The ionisation energy is to be 5.45 eV, within 0.05 eV, for one of 8 films with (110) faces. Candidates are calculated singly with PW91, using PySCF. The geometries used here come from relaxations with PBEsol. For reference, earlier calculations provide the band gap of every candidate:

```
candidate     crystal structure                    film  band gap (eV)
SnSe2(110)                I-42d                   8.2 Å          1.127
HgTe(110)           zinc blende                  11.5 Å          0.442
CdSe(110)                     –  9 Å, Se at the surface          1.479
InTe(110)                  C2/m                   8.3 Å          0.405
SnS(110)              rock salt                  12.2 Å          0.589
Cd2TeSe(110)                  –  9 Å, Te at the surface          1.358
AlAgS2(110)               I-42d                   9.9 Å          2.060
AgCl(110)             rock salt                   3.8 Å          1.779
```

In earlier results for films with (110) faces, the band gap and ionisation energy mostly rise together, a larger band gap going with a higher ionisation energy. This shapes the choice.

First, SnS(110): 4.40 eV. The value is too low. Moving to a larger band gap, AgCl(110) (1.779 eV) gives 6.10 eV. A straight line through the last two results puts the target at a band gap of about 1.324 eV. Of those left, Cd2TeSe(110) is nearest (1.358 eV) and gives 5.17 eV. Linearly, the target corresponds to a band gap of about 1.485 eV. Among the remaining crystals, CdSe(110), with 1.479 eV, is nearest. It gives 5.68 eV. Hence the search for the target of 5.45 eV ends after four runs with no match. Both the guiding rule and the results obtained call for a band gap between 1.358 eV and 1.479 eV, and none of the candidates still untried meets this. The nearest was CdSe(110)'s value of 5.68 eV.